Among 17 films with (111) faces, I look for one whose net spin moment per atom is 0.87 μB within 0.07 μB. Each candidate gets its own PBEsol calculation in FLEUR MaX-R8.1. The geometries come from a prior relaxation carried out with PBE. From earlier calculations I already have the density of states near the Fermi level for every candidate:

```
candidate       crystal structure                     film  DOS within 0.2 eV of the Fermi level (states/eV per atom)
Ni2Pd(111)                      –  12 Å, Pd at the surface                                                       1.52
FeNi2(111)                      –  12 Å, Fe at the surface                                                       1.47
Ni6PtGe(111)                    –   8 Å, Ge at the surface                                                       1.58
Fe3Pt(111)                      –   9 Å, Fe at the surface                                                       1.22
Ni3Pt(111)                      –   8 Å, Pt at the surface                                                       1.72
Fe3Ni(111)             Cu3Au type                    8.3 Å                                                       1.21
Co3Cu2(111)                     –  10 Å, Cu at the surface                                                       0.85
PtRh(111)                       –   9 Å, Rh at the surface                                                       2.08
MnNi3(111)             Cu3Au type                    8.2 Å                                                       1.14
Co3Ru2(111)                     –  10 Å, Ru at the surface                                                       1.40
Fe3Pt2Os3(111)                  –   9 Å, Os at the surface                                                       1.08
Ni(111)                       fcc                   16.2 Å                                                       1.79
Fe3Pd(111)             Cu3Au type                    8.6 Å                                                       1.23
FeNi3(111)             Cu3Au type                    8.2 Å                                                       0.86
MnZn3(111)             Cu3Au type                    4.4 Å                                                       0.56
Ni2Cu(111)                      –  12 Å, Cu at the surface                                                       1.32
Ni3Pd(111)                      –   8 Å, Ni at the surface                                                       1.84
```

The choice follows what earlier results show for films with (111) faces, namely that the net spin moment per atom tends to fall as the density of states near the Fermi level rises. My first run is for Co3Ru2(111), and the result is 0.79 μB. Too low, so I move to a lower density of states near the Fermi level and pick Ni2Cu(111) (1.32 states/eV per atom). The result is 0.37 μB. The rule of thumb fails for Ni2Cu(111): its result is further from the target. So the density of states near the Fermi level does not settle it, and I keep searching. Because the result is too low, we choose Fe3Pt2Os3(111), whose density of states near the Fermi level of 1.08 states/eV per atom is lower. Its result is 0.92 μB. This is the crystal I was looking for, so the search ends here.